The task: among 12 crystals that contain zinc, find one with a band gap of 0.7 eV, within 0.1 eV. Each candidate takes a PBE+D3(BJ) calculation in GPAW, run one after another.

Here is the formation energy of each candidate, as found in earlier calculations.

```
candidate,formation energy (eV/atom)
Zn2PBr (P3m1),-0.41
Zn2AsI (P3m1),-0.30
KZn2 (cubic Laves),0.16
ZnO (wurtzite),-1.43
ZnHgPI (P3m1),-0.25
MgZnCl4 (C2/m),-1.61
Zn2CdSnO4 (Imm2),-1.01
TiZnCl2O2 (Pmm2),-1.99
Zn2AsBr (R3m),-0.35
ZnHgSe2 (P3m1),-0.39
ZnSn2O3 (P2_1/m),-1.22
Ca2ZnAs2 (I4/mmm),-0.79
```

For crystals that contain zinc, earlier results suggest that the band gap is mostly smaller when the formation energy is higher. We let this guide the search.

Starting with ZnHgSe2, we get a band gap of 0.0 eV. Since the value is too low, the next candidate has a lower formation energy: Ca2ZnAs2 with -0.79 eV/atom, giving 0.2 eV. The last two results give a linear estimate of about -1.79 eV/atom for the formation energy. Of the remaining crystals, MgZnCl4, at -1.61 eV/atom, is nearest, and it gives 4.4 eV. A linear estimate from the last two results points to a formation energy near -0.89 eV/atom. The closest remaining candidate is Zn2CdSnO4, at -1.01 eV/atom, which gives 0.5 eV. A straight line through the last two results puts the target at a formation energy of about -1.04 eV/atom. Of the crystals left, ZnSn2O3 (-1.22 eV/atom) comes nearest, and it gives 0.7 eV. So this is the crystal we wanted, found after five runs.